Using PBE in VASP, I looked for the share of Hf replaced by Nb at which the lattice parameter a of ZrHfCN (P3m1) equals 3.2161 Å to within 0.0030 Å. Only the following settings could be computed: 0, 33.3, 66.7 and 100 %.

The first calculation, at 100 %, comes out at 3.1456 Å. Because I had started at an extreme setting and fallen short, there was only one direction left to go. I moved to 66.7 % and obtained 3.1711 Å. Fitting a straight line to the last two runs points to about 8 %. The nearest setting, 0 %, gives 3.2152 Å. Since this is within the tolerance, there was no need for another run.